This search finds the strain along [1-100] under uniaxial stress that gives MgCdGeSnO6 (R3) a band gap of 1.640 eV, within 0.005 eV. Each run is a PBEsol calculation in the unnamed plane-wave code. No setting other than -2, -1, 0, +1 and +2 % can be run.

A first calculation at 0 % returns 1.599 eV. One run cannot show the direction for a value below the target. A run at +2 % is added and gives 1.536 eV. A straight line through the last two runs reaches the target at about −1.3 %. The nearest available setting, −1 %, gives 1.620 eV. A straight line through the two latest results meets the target near −1.7 %, so the next run uses −2 % and gives 1.637 eV. That result meets the target of 1.640 eV within the tolerance. The search stops after four runs.